Which biaxial strain in the (0001) plane gives TiS2 (CdI2 type) the wanted volume per atom

At what biaxial strain in the (0001) plane does the volume per atom of TiS2 (CdI2 type) come to 18.2 Å³ within 0.1 Å³? I determined this with LDA calculations in SIESTA. The available runs cover -3, -1.5, 0, +1.5 and +3 % and nothing in between.

I start at 0 % and get 17.3 Å³. At this point the value was too low, and it is known that stretching a crystal usually gives it more volume. Following that, I tried +1.5 %, which gave 17.7 Å³. Drawing a straight line through the last two results puts the target at about +3.4 %. At +3 %, the nearest setting I can use, the result is 18.2 Å³. That is within the tolerance, so I ended the search here after three runs.

Each run discussed in this entry appears in the following table, in the order it was made.

```
strain (%)  volume per atom (Å³)
0                           17.3
1.5                         17.7
3                           18.2
```